Using PBE+D4 in VASP, I calculated the electron affinity for one candidate at a time, to find which of 9 sheets that contain bismuth reaches 4.28 eV within 0.02 eV. For the structures themselves, I relied on an earlier relaxation with PBE+D3(BJ).

For each candidate, the band gap has been calculated previously and is given in the following table.

| candidate | form | band gap (eV) |
|---|---|---|
| BiSbTe3 | single layer | 0.89 |
| Bi2Sb2Te3Se3 | single layer | 0.72 |
| Bi4Te3Se3 | 2 layers | 0.54 |
| BiBr3 | single layer | 2.98 |
| Bi2Te2Se | 3 layers | 0.37 |
| BiSbSe2I2 | 2 layers | 1.40 |
| BiSb3Te4Se2 | single layer | 0.70 |
| Bi3SbTe6 | single layer | 0.92 |
| BiSbS2I2 | single layer | 1.62 |

Among sheets that contain bismuth, a larger band gap has mostly gone together with a smaller electron affinity in earlier results, and this guided the search.

1. I began with BiSbS2I2, whose electron affinity came out as 3.93 eV.
2. As the value was too low, I moved to Bi2Te2Se, whose band gap of 0.37 eV is smaller. It gave 4.63 eV.
3. The last two results, taken on a straight line, point to a band gap of about 0.99 eV. With 0.92 eV, Bi3SbTe6 comes nearest of the remaining candidates, and its result was 4.32 eV.
4. As the value was too high, I moved to BiSbSe2I2, whose band gap of 1.40 eV is larger. It gave 4.29 eV.

That result identifies the crystal I was looking for, and no further candidates were examined.